Which of the crystals of space group I-4 has the wanted c-axis lattice thermal conductivity at 300 K

PBEsol calculations in VASP are run one candidate at a time to find which of 12 crystals of space group I-4 has a c-axis lattice thermal conductivity at 300 K of 44.3 W/(m K), within 0.6 W/(m K). Each candidate's Debye temperature, known from earlier calculations, is given in the following table.

| candidate | elastic Debye temperature (K) |
|---|---|
| Ga2CdSe4 | 220.3 |
| BPS4 | 415.4 |
| LiAlGeO4 | 462.4 |
| YAl2InN4 | 483.6 |
| ZnAl2Se4 | 279.0 |
| In2CdSe4 | 182.1 |
| ScAl2GaN4 | 647.3 |
| AlNO4 | 477.0 |
| Al2CdSe4 | 238.0 |
| LiGeBS4 | 356.8 |
| SiGeO4 | 367.7 |
| LiPbBO4 | 350.9 |

Among crystals of space group I-4, a higher Debye temperature has mostly gone with a higher c-axis lattice thermal conductivity at 300 K in earlier results. The search uses this as a guide.

1. For the first candidate, SiGeO4, the result is 9.5 W/(m K).
2. ScAl2GaN4 follows, as its Debye temperature of 647.3 K is higher and the last result was too low. The result is 43.9 W/(m K).

The search is complete, since this crystal's result is within the tolerance.